The search covers 12 crystals of three elements and seeks a density of 4.5 g/cm³, within 0.3 g/cm³, using WC in SIESTA for one candidate after another.

Below, the table shows the mean atomic mass of each candidate, available beforehand.

```
candidate                  mean atomic mass (u)
SrPb3O4 (Pm-3m)                              97
LiIn3Pt2 (R3m)                              124
MnRuO3 (R3c)                                 41
Ca3AsN (Pm-3m)                               42
Ca3SiSe (P3m1)                               45
SrSb2O6 (P-31m)                              47
MgZnO2 (Pmc2_1)                              30
HfMoN2 (P-6)                                 76
CsLi3S2 (P-3m1)                              36
TiSiGe (C2/c)                                50
CsSnI3 (cubic perovskite)                   126
Li4HN (I4_1/a)                                7
```

Earlier results for crystals of three elements show that those with a higher mean atomic mass mostly have a higher density. This guides the choice of candidates.

MnRuO3 comes first and gives 6.8 g/cm³. Since the value lies above the target, the search picks Li4HN, whose mean atomic mass of 7 u is lower. It gives 1.2 g/cm³. The last two results, joined by a straight line, point to a mean atomic mass of about 27 u. MgZnO2 (30 u) lies nearest and gives 4.2 g/cm³. This matches the target of 4.5 g/cm³, and the search ends after three runs.